The task is to find the pressure at which GaInN2 (P3m1) has a minimum direct gap of 0.432 eV, to within 0.008 eV. Calculations with PBEsol, performed in Quantum ESPRESSO, provide the answer. Each run must use one of the following settings: 0, 3, 6 and 9 GPa.

A first calculation is made at 0 GPa. The result is 0.312 eV. An extreme setting was tried first. Its result falls short of the target, which leaves settings on one side only. Next: 3 GPa, with 0.371 eV. According to a straight line through the last two points, the target lies at roughly 6.1 GPa. At 6 GPa, the nearest available setting, the value is 0.427 eV. With 0.427 eV at 6 GPa, the target is met.